Here is how I searched 11 crystals of space group P4/mmm that contain nitrogen for a lattice parameter a of 3.1425 Å, within 0.0050 Å. The runs used optB88-vdW in VASP, one candidate at a time. Here are the candidates with their known mean atomic masses:

```
candidate	mean atomic mass (u)
ScGaN2	35.67
Hf3TaN4	96.56
TaNbN2	75.47
ZrTiN2	41.78
ZrHf3N4	85.34
Ti2CN	30.44
TaVN2	64.98
TaCrN2	65.24
TaWN2	98.20
Hf3TiN4	79.92
TiNbN2	42.20
```

The choice follows a trend seen for crystals of space group P4/mmm that contain nitrogen: where the mean atomic mass is higher, the lattice parameter a is mostly larger too. First up was ZrHf3N4. The result was 3.2149 Å. That is too high, so I picked a crystal with a lower mean atomic mass: TaVN2, at 64.98 u. It gave 3.0507 Å. The last two results, on a straight line, call for a mean atomic mass near 76.36 u. Among the remaining crystals, TaNbN2 is closest with 75.47 u. Its result was 3.1423 Å. That matches 3.1425 Å within the tolerance. This is the one. It took three runs.